Among 12 crystals that contain titanium, we search for one with a formation energy of −0.5936 eV/atom within 0.0900 eV/atom, calculating each candidate separately with rVV10 in VASP.

Before starting, we collect the mean nearest-neighbour distance of each candidate from earlier calculations in a table.

\begin{tabular}{lr}
\hline
candidate & mean nearest-neighbour distance (Å) \\
\hline
TiSi3SnC3 (P3m1) & 2.04 \\
Ti2CS2 (I4/mmm) & 2.25 \\
TiSnSe4 (P2/m) & 2.64 \\
PbTiO3 (cubic perovskite) & 2.15 \\
Ti2SiGeO8 (I-4m2) & 1.75 \\
HfTi3AlN3 (P-6m2) & 2.23 \\
Ti3Co3Si2Ge (P-6) & 2.43 \\
TiMoTe4 (P-6m2) & 2.79 \\
Ca2TiSnO6 (P4mm) & 2.03 \\
Ti3Te5Se (R3) & 2.70 \\
TiCoSi (Pnma) & 2.40 \\
Ti4AlGaC2 (P-6m2) & 2.31 \\
\hline
\end{tabular}

For crystals that contain titanium, a larger mean nearest-neighbour distance mostly goes with a higher formation energy, as earlier results show. We use this to choose.

1. For Ti2SiGeO8, the first candidate, the result is −2.6596 eV/atom.
2. Too low, then. Next is TiCoSi, whose mean nearest-neighbour distance of 2.40 Å is larger, and it yields −0.7325 eV/atom.
3. The last two results, joined by a straight line, point to a mean nearest-neighbour distance of about 2.45 Å. Nearest among those left is Ti3Co3Si2Ge (2.43 Å), which yields −0.6554 eV/atom.

Since this crystal meets the target, the search is complete after three runs.